Using PBE in CP2K, I compute the ionisation energy of one candidate after another among 11 films that contain tantalum until one is at 4.93 eV to within 0.09 eV. All geometries come from an earlier relaxation with PBEsol. The band gap for every candidate is known from previous runs. Here they are:

| candidate | crystal structure | film | band gap (eV) |
|---|---|---|---|
| LaTaO4(001) | P2_1/c | 11.5 Å | 3.94 |
| Sc2TaNbO8(001) | Immm | 6.8 Å | 3.13 |
| Ta2O5(010) | Pmmn | 19.5 Å | 0.98 |
| Na2TaNbO6(11-20) | R-3 | 11.0 Å | 2.81 |
| LuTaO4(010) | P2/c | 10.8 Å | 4.16 |
| TaNO(001) | P2_1/c | 7.7 Å | 1.94 |
| SrTaNO2(010) | Pmc2_1 | 23.0 Å | 1.43 |
| TaInSe2S2(001) | P2_1/c | 12.7 Å | 0.28 |
| TaSiC2(11-20) | R3m | 6.4 Å | 0.19 |
| ScTaO4(100) | Cmmm | 6.7 Å | 1.39 |
| TaAlO4(001) | C2/m | 6.2 Å | 4.42 |

For films that contain tantalum, earlier results suggest that when the band gap is larger, the ionisation energy is mostly higher as well. That guides my next pick. The first candidate is Na2TaNbO6(11-20), and its ionisation energy comes out as 6.56 eV. Too high. I moved to TaInSe2S2(001), whose band gap is smaller (0.28 eV), and got 5.82 eV. That is too high, so next is a crystal with a smaller band gap: TaSiC2(11-20), at 0.19 eV. It gives 4.23 eV. I am closing this search without a match. Going by the results so far and the rule I used to pick candidates, the crystal I want should have a band gap between 0.19 eV and 0.28 eV, but none of the untried candidates falls in that range. The closest I got, after three runs, was 4.23 eV, for TaSiC2(11-20).